The search asks which of 11 crystals that contain scandium has a shear modulus of 155.20 GPa, within 5.00 GPa. The shear modulus is calculated with PET-OMat-S in UPET, one candidate at a time.

Values of the formation energy for all candidates, taken from earlier calculations, appear in the following table.

```
candidate,structure,formation energy (eV/atom)
YScIr4,F-43m,-0.7773
ScTl3C3,P6_3/mmc,1.0487
LiScTe2,R-3m,-1.1850
ScAl6Ga3In2P12,P1,-0.5102
Sc5Al2N7,R-3m,-1.7079
ScAl2GaInN5,Cm,-0.9519
ScVW,Imma,0.1113
Sc3Zn,Cu3Au type,-0.1013
Sc2V2CuPt,P4/mmm,-0.1285
ScN,rock salt,-1.9723
ScAlGa2In2N6,Cm,-0.6262
```

For crystals that contain scandium, earlier results show that the formation energy and the shear modulus mostly move in opposite directions, with a higher formation energy usually meaning a lower shear modulus. This pattern guided which candidates were tried.

The search begins with ScVW, and the calculation gives 28.54 GPa. To bring the value up, the search turns to ScN, which has a lower formation energy of −1.9723 eV/atom. Its result is 151.79 GPa. This crystal is therefore the one the search was looking for, found after two runs.